The task is to find the biaxial strain in the (001) plane at which Mn3Fe2Ni5 (P4/mmm) has a density of 7.92 g/cm³, within 0.01 g/cm³. The calculations are carried out with PET-OMat-S in UPET. The set of available settings is limited to -0.75, 0, +0.75 and +1.5 %.

We start at 0 %, which gives 7.90 g/cm³. Our value is too low. It is known that stretching a crystal usually lowers its density, so the search continues with −0.75 %. This gives 7.95 g/cm³. Between −0.75 % and 0 % the result passes through 7.92 g/cm³, but neither setting gives a value within the tolerance. The nearer one is 0 %, with 7.90 g/cm³. On a straight line between the two results, the target would sit at approximately −0.30 %.